To find a mean nearest-neighbour distance of 2.14 Å within 0.03 Å among 12 crystals of space group Imm2, the candidates are calculated one by one with r2SCAN in the unnamed plane-wave code.

The candidates and their known mean atomic mass are listed in the table below.

```
candidate    mean atomic mass (u)
GaIn2AsN2                      67
Ta2CN                          97
Ag2Au6Sn                      168
SiGe5                          65
Cd5Se4S                        91
BaSrCa2Sb2O                    81
Ge2SnC3                        50
NbIrRu2O8                      51
SiGe4                          64
Al2GaP3                        36
AlGa2SbAs2                     73
YScAlN3                        34
```

Among crystals of space group Imm2, a higher mean atomic mass mostly goes with a larger mean nearest-neighbour distance, according to earlier results. The search makes use of this.

The first candidate is AlGa2SbAs2, with a mean nearest-neighbour distance of 2.50 Å.

Because the result is too high, YScAlN3 is calculated next. Its mean atomic mass of 34 u is lower, and it yields 2.16 Å.

This crystal fulfils the condition, which concludes the search.